The mean nearest-neighbour distance of LaRhSi3 (I4mm) is to be brought to 2.5163 Å (tolerance 0.0004 Å) by varying the shear strain between [100] and [001]. Each run uses PBEsol in the unnamed plane-wave code. Only the following settings are open for runs: 0, +1.2, +2.4 and +3.6 %.

Run 1, at 0 %, gives 2.5188 Å. The starting setting was the end of the available range, and its value was too high. The search can move in one direction only. Next: +2.4 %, giving 2.5131 Å. A linear estimate gives about +1.1 %. Run at +1.2 %, nearest possible: 2.5160 Å. That meets the target 2.5163 Å within tolerance. Search stopped after three runs.

Below is a list of each run from first to last.

\begin{tabular}{lr}
\hline
strain (\%) & mean nearest-neighbour distance (Å) \\
\hline
0 & 2.5188 \\
2.4 & 2.5131 \\
1.2 & 2.5160 \\
\hline
\end{tabular}